## Target volume per atom of WO3 (P4/ncc): scan in strain along [110] under uniaxial stress

This section finds the strain along [110] under uniaxial stress giving WO3 (P4/ncc) a volume per atom of 13.82 Å³, within 0.05 Å³, using r2SCAN calculations in the unnamed code. The data set contains runs at -3, -1.5, 0, +1.5 and +3 % and at no other settings.

A first calculation at 0 % gives 13.54 Å³. The current value is too low. Since stretching a crystal usually gives it more volume, the next setting is +1.5 %, which gives 13.80 Å³. The result matches 13.82 Å³ within the tolerance. The search ends after two runs.